The question here is simple: which biaxial strain in the (001) plane gives ScCu2 (I4/mmm) a mean nearest-neighbour distance of 2.708 Å, to within 0.002 Å? We answer it step by step with PBE calculations in GPAW. We are limited to a fixed set of settings here, namely -1.6, -0.8, 0, +0.8 and +1.6 %, so no other values can be chosen.

Our first calculation is at 0 %. The result is 2.697 Å. At the moment the value is too low. It helps to recall that stretching a crystal usually moves its atoms apart. Following this, we choose +1.6 %, and the result is 2.719 Å. The last two runs define a straight line, which crosses the target near +0.80 %. The closest setting on offer is +0.8 %. It gives 2.708 Å. That falls within the tolerance, and the search is complete.

To sum up, the following table gathers the runs described so far, listed in the order in which they were done.

| strain (%) | mean nearest-neighbour distance (Å) |
|---|---|
| 0 | 2.697 |
| 1.6 | 2.719 |
| 0.8 | 2.708 |